# Finding the biaxial strain in the (001) plane that gives SiGe (Pmma) the wanted mean nearest-neighbour distance

Task: find the biaxial strain in the (001) plane at which the mean nearest-neighbour distance of SiGe (Pmma) reaches 2.3787 Å, within 0.0009 Å. Each trial is a Tersoff calculation in LAMMPS. The settings that can be run are -1, -0.5, 0, +0.5 and +1 %, and nothing in between.

The search begins at 0 %, which gives 2.3824 Å. So far the result is too high, and it is known that stretching a crystal usually moves its atoms apart. The search therefore continues with -1 % and obtains 2.3738 Å. Taking a straight line through the last two points, the target falls at about -0.43 %. Running at the nearest setting, -0.5 %, gives 2.3781 Å. That is close enough to 2.3787 Å to lie within the tolerance, so the search stops after three runs.